Using VASP with AK13, runs for H2C7S6 (P-1) at different values of pressure are made until the band gap comes within 0.03 eV of 1.35 eV. Before these calculations, all crystal structures had been relaxed with HSE06+D3. Runs can be done at 0, 2, 4 and 6 GPa only.

Run 1, at 0 GPa, comes out at 1.80 eV. With the starting run at the edge of the range and its value too high, all remaining candidates lie on one side. Result for 2 GPa: 1.50 eV. Going further in the same direction, to 6 GPa, gives 1.20 eV, since the last step did not go far enough. The target should fall at about 4.0 GPa, going by a straight line through the last two runs. 4 GPa is the nearest available choice and gives 1.34 eV. That is within tolerance, so the search stops here.

The table below collects every run so far, in order of execution.

```
pressure (GPa)  band gap (eV)
0                        1.80
2                        1.50
6                        1.20
4                        1.34
```